The goal here is to find, among 11 crystals that contain indium, a crystal with a maximum zone-centre phonon frequency without LO shift of 423.05 cm⁻¹, within 20.00 cm⁻¹. Each candidate is calculated separately with PET-OMAD-S in UPET. For every candidate, the mean atomic mass is already known. It is given in the following table.

```
candidate          mean atomic mass (u)
In7Au4Sb (P-43m)                    143
Sc2InBN4 (P3m1)                      34
YSc2InN4 (Pmm2)                      44
Sr2VInO6 (P4/mmm)                    44
Li2InAu (F-43m)                      81
InF3 (R-3c)                          43
YScIn2N4 (R-3m)                      52
Li2InAg (Heusler)                    59
AlIn2BSb4 (Cm)                       94
Al2InBiP2 (Cm)                       73
Ca2GaIn (Amm2)                       66
```

For crystals that contain indium, a higher mean atomic mass has mostly gone together with a lower maximum zone-centre phonon frequency without LO shift in earlier results, and this helps us decide which candidate to try.

A first calculation for Sr2VInO6 gives 819.10 cm⁻¹. That is too high. Moving to a higher mean atomic mass, we take Li2InAu, whose mean atomic mass is 81 u. Its result is 355.87 cm⁻¹. The linear estimate from the last two results is a mean atomic mass of about 76 u. The closest remaining candidate is Al2InBiP2, with 73 u, and it yields 428.20 cm⁻¹. With a result this close to 423.05 cm⁻¹, this crystal is the answer, found after three runs.